The question is which biaxial strain in the (0001) plane gives W4Se3S5 (P3m1) a band gap of 1.71 eV, to within 0.01 eV, and it is answered by PBE0 calculations in VASP. Before these calculations, the structures were relaxed with PBE+D3(BJ), which is not the method used for the values themselves. Calculations are available only at -3, -2, -1 and 0 %, so the answer has to be chosen from among these settings.

At 0 %, the first run gives a value of 1.65 eV. We started at one end of the available settings, and the value there is too low. Only the settings on the opposite side can help, so the next run uses -1 % and yields 1.67 eV.

Taking the last two runs as points on a straight line puts the target at roughly -3.0 %. Running at -3 %, as near to that as the settings allow, gives 1.74 eV. The linear estimate from the last two runs is about -2.1 %, so the next run is at the nearest available setting, -2 %. It gives 1.71 eV. That is close enough to the target, and the search is complete after four runs.